### Biaxial strain in the (0001) plane and the minimum direct gap of Ba2LaSbO6 (R-3)

The biaxial strain in the (0001) plane required for Ba2LaSbO6 (R-3) to have a minimum direct gap of 3.921 eV, within a tolerance of 0.009 eV, is found through a series of PBEsol calculations in SIESTA 5.4.2. Calculations are available only at the settings -1.5, -1, -0.5 and 0 %.

At 0 %, the initial run gives 3.896 eV.

The value from the first run, made at the end of the available range, is too low. The search accordingly moves to the settings that remain on one side, beginning with −1 %, which gives 3.982 eV.

By a linear estimate through the last two points, the target lies at about −0.29 %. The next run therefore uses −0.5 % and gives 3.940 eV.

The search ends without a setting that satisfies the tolerance. The results for −0.5 % and 0 %, adjacent among the available settings, bracket the target of 3.921 eV without falling within the tolerance of it. The closest result is 3.940 eV, obtained with −0.5 %. A straight line between the two results meets the target near −0.28 %.

All runs described above appear in the table below, in the order of their execution.

| strain (%) | minimum direct gap (eV) |
|---|---|
| 0 | 3.896 |
| −1 | 3.982 |
| −0.5 | 3.940 |